This section determines the share of As replaced by P that gives InAs (zinc blende) a volume per atom of 26.207 Å³, within 0.200 Å³, from revPBE+D3(BJ) calculations in SIESTA 5.4.2. The available settings are limited to 0, 25, 50, 75 and 100 %.

We start at 50 % and obtain 27.046 Å³. This is too high, and a single run does not show which way to go, so we add a run at 0 %. It gives 28.629 Å³. From a straight line through the two most recent runs, the target lies at roughly 77 %. At 75 %, the closest available setting, we find 26.309 Å³. This satisfies the tolerance, and the search concludes.